Target: a band gap of 2.688 eV for LaLuS3 (Pnma), within 0.020 eV. Variable: share of La replaced by Sc. Method: HSE06 in VASP 6.6.1. The structures used here come from a prior relaxation with r2SCAN. For this search, runs are limited to 0, 25, 50, 75 and 100 %.

The search starts at 75 %, which gives 2.748 eV.

Since the value is too high and its dependence on the setting is not yet known, a second run is made at 50 %. It gives 2.999 eV.

The direction was wrong. A run at 100 %, on the opposite side, gives 2.691 eV.

The value is within the tolerance. The search ends.